### Target longitudinal speed of sound in crystals of three elements

Which of 16 crystals of three elements has a longitudinal speed of sound of 5.2 km/s, within 0.2 km/s? The longitudinal speed of sound is calculated with PET-OMAD-S in UPET, one candidate at a time. Each candidate's mean atomic mass is already available. The table shows it:

```
candidate          mean atomic mass (u)
Ti4CN3 (Pm-3m)                    30.69
Cu3PS4 (P2_1)                     43.73
TlCu2S2 (I4/mmm)                  79.12
GaB4As5 (Cm)                      48.76
Al4RuOs3 (Im-3m)                  97.46
Sc3GaN4 (Cmmm)                    32.58
AlIn2As3 (I-4m2)                  80.23
Zn3BeS4 (P-43m)                   41.67
NaMgAs (P4/nmm)                   40.74
SrMoS4 (I4_1/a)                   51.97
SrCu2Se2 (I4/mmm)                 74.53
GaSbP6 (R3m)                      47.17
TiAlC2 (P4/mmm)                   24.72
Ga2IrRu (Heusler)                108.18
Ta2NbN3 (P-6)                     82.80
Sc5InN6 (Cm)                      35.30
```

For crystals of three elements, mean atomic mass and longitudinal speed of sound mostly move in opposite directions in earlier results. A higher mean atomic mass thus points to a lower longitudinal speed of sound. This rule is limited to crystals of three elements.

Sc3GaN4 is calculated first and gives 8.7 km/s.

Too high. Next comes TlCu2S2, whose mean atomic mass is higher at 79.12 u. Its result is 3.2 km/s.

Since the result is too low, the next choice is SrMoS4, with a lower mean atomic mass of 51.97 u. The calculation gives 3.9 km/s.

Below target. We move to a lower mean atomic mass and calculate Sc5InN6, at 35.30 u. This gives 7.6 km/s.

A straight line through the two latest results hits the target at a mean atomic mass of roughly 46.11 u. The best match left is GaSbP6 with 47.17 u. Its value is 4.8 km/s.

A linear estimate from the last two results points to a mean atomic mass of about 45.47 u. The closest candidate left is Cu3PS4, with 43.73 u. Its result is 5.1 km/s.

Its result lies within the tolerance of the target value, 5.2 km/s. This crystal is the one sought.